**Choosing the pressure for a wanted mean nearest-neighbour distance of CdPbTe2 (P3m1)**

Target: a mean nearest-neighbour distance of 2.831 Å for CdPbTe2 (P3m1), within 0.002 Å. The pressure is varied in PET-OMAD-S+D3(BJ) runs with UPET. Settings are limited to 0, 0.5, 1, 1.5 and 2 GPa.

The search starts at 0 GPa, which gives 2.850 Å. The value so far is too high. Since pressure usually brings the atoms closer together, the next run uses 1 GPa, which gives 2.827 Å. The target lies between the results at 0 GPa and 1 GPa, so the next run is at 0.5 GPa, between them: 2.838 Å. The search ends without a match. Of 0.5 GPa and 1 GPa, whose results enclose the target 2.831 Å, 1 GPa is closer with 2.827 Å, but still outside tolerance. A linear estimate places the target at about 0.82 GPa.